Target: a mean nearest-neighbour distance of 2.525 Å ± 0.001 Å for Ge11Sn5 (Pmm2). Runs with MACE-MPA-0 in MACE vary the biaxial strain in the (010) plane until the target is met. Runs are possible only at -1.5, -0.75, 0, +0.75 and +1.5 %.

A run at 0 % opens the search with 2.531 Å. Because stretching a crystal usually moves its atoms apart, a value that is too high calls for a step toward -0.75 %. That run yields 2.525 Å. The target of 2.525 Å is reached at -0.75 %, where the value is 2.525 Å.